Searching crystals of space group Fddd for a given density

The question is which of 11 crystals of space group Fddd has a density of 3.53 g/cm³, within 0.10 g/cm³. To answer it, the density is calculated with PBEsol in the unnamed code, one candidate after the other. For every candidate, the mean atomic mass is known in advance and given below.

```
candidate  mean atomic mass (u)
TiC2                       24.0
VSi2                       35.7
TiAl2                      33.9
TiSi2                      34.7
TiGe2                      64.4
ZrSi2                      49.1
MoSi2                      50.7
Ge2Sn                      88.0
Sb                        121.8
S                          32.1
WSi2                       80.0
```

Among crystals of space group Fddd, a higher mean atomic mass mostly goes with a higher density, according to earlier results. The search uses this to choose the next candidate.

We start with S, which gives 2.04 g/cm³.

Too low. A higher mean atomic mass should help, so MoSi2 (50.7 u) comes next and yields 6.36 g/cm³.

Next comes VSi2, whose mean atomic mass of 35.7 u is closest to the linear estimate of 38.5 u. Its result is 4.76 g/cm³.

Too high. A lower mean atomic mass should help, so TiAl2 (33.9 u) comes next and yields 3.47 g/cm³.

That matches the target of 3.53 g/cm³, so this is the crystal that was sought.